## Choosing a crystal with a set ionisation energy from a group of films with (10-10) faces

The question was which of 12 films with (10-10) faces would reach an ionisation energy of 5.27 eV, to within 0.06 eV. To answer it, the ionisation energy was calculated for one candidate after another with LDA, using GPAW 26.7.0. All crystals had first been relaxed with PBE, and these structures were then used for the calculations.

Earlier calculations had given the band gap for each candidate, as shown in the following table.

```
candidate,crystal structure,film,band gap (eV)
CdSe(10-10),wurtzite,3.8 Å,1.8
MgTe(10-10),wurtzite,8.0 Å,2.3
GaN(10-10),wurtzite,5.6 Å,1.8
GaSb(10-10),wurtzite,15.2 Å,0.3
NaS(10-10),P-62m,17.7 Å,0.2
ZnS(10-10),P6_3mc,7.8 Å,0.7
BN(10-10),wurtzite,8.8 Å,3.7
GaP(10-10),wurtzite,6.7 Å,1.5
Si5PbC6(10-10),P31m,14.4 Å,1.5
Si(10-10),R-3,"8.9 Å, H-capped",0.7
Al6As5P(10-10),P31m,18.1 Å,1.4
ZnO(10-10),wurtzite,8.5 Å,1.0
```

Earlier results for films with (10-10) faces showed that those with a larger band gap mostly had a higher ionisation energy, and this was used to guide the choice of candidates.

1. The first calculation was for ZnO(10-10), and the result was 6.24 eV.
2. The value was too high. The next candidate therefore had a smaller band gap: NaS(10-10), with 0.2 eV, which gave 3.95 eV.
3. This was too low, so a crystal with a larger band gap was chosen next: ZnS(10-10), whose band gap was 0.7 eV. It gave 5.26 eV.

Since this was close enough to 5.27 eV, this crystal was the one looked for and the search ended after three runs.